This record addresses the following question: which of 16 crystals of four elements has a density of 4.506 g/cm³, within 0.300 g/cm³? The density is calculated for one candidate at a time with PBEsol in VASP.

The mean atomic mass of each candidate is already known and is listed below.

\begin{tabular}{lrr}
\hline
candidate & structure & mean atomic mass (u) \\
\hline
Fe12CoNiPt2 & I4/mmm & 73.6 \\
ZrTaPb2O6 & Fm-3m & 78.3 \\
Mg4SiGeO8 & P3m1 & 23.3 \\
Ti2TaWN4 & P3m1 & 64.6 \\
KCuMoN2 & P-4m2 & 45.3 \\
Co2NiPdSn4 & P-3m1 & 94.7 \\
ZrSiGe2O8 & C2/m & 32.7 \\
ScHf5FeSb2 & Amm2 & 137.4 \\
Ni2AuSbO4 & P2/m & 62.5 \\
Ta3VWC5 & Imm2 & 83.8 \\
HfVSiN & R3m & 67.9 \\
LiScAs2O7 & C2 & 28.5 \\
Ni4WMo3Se16 & C2 & 82.1 \\
Ba3Sc2O5F2 & I4/mmm & 51.7 \\
Sr2ScNbO6 & Pmm2 & 40.9 \\
Sr2TiMnTe6 & P-3m1 & 104.4 \\
\hline
\end{tabular}

Among crystals of four elements, a higher mean atomic mass has mostly gone with a higher density in earlier results, and the search uses this as a guide.

For Sr2TiMnTe6, the first crystal calculated, the density is 6.035 g/cm³.

The value is above the target. Next comes a crystal with a lower mean atomic mass: Co2NiPdSn4, at 94.7 u. Its result is 9.092 g/cm³.

Against the guiding tendency, the value for Co2NiPdSn4 is further from the target. The search continues, taking this into account, since the mean atomic mass is not decisive on its own. As the result exceeds the target, the next candidate should have a lower mean atomic mass. KCuMoN2, with 45.3 u, yields 4.659 g/cm³.

With this result the target of 4.506 g/cm³ is met within the tolerance, and this crystal is therefore the answer.